The biaxial strain in the (010) plane at which the in-plane stress of Al2In2Bi3P (Pmm2) comes to 1.33 GPa, within 0.10 GPa, is sought. Calculations were performed with MACE-MPA-0 in MACE 0.3.16. No settings other than -2.4, -1.2, +1.2 and +2.4 % were considered in the calculations.

The first run, at −1.2 %, gives −0.77 GPa. The next run used +2.4 %, which gave 1.39 GPa. This setting was chosen on the side indicated by physics, since more stretching needs more tensile stress and the preceding value was too low.

The target 1.33 GPa is thereby reached within the tolerance, and no further runs were made. By interpolation between the runs, a value of exactly 1.33 GPa corresponds to about +2.30 %.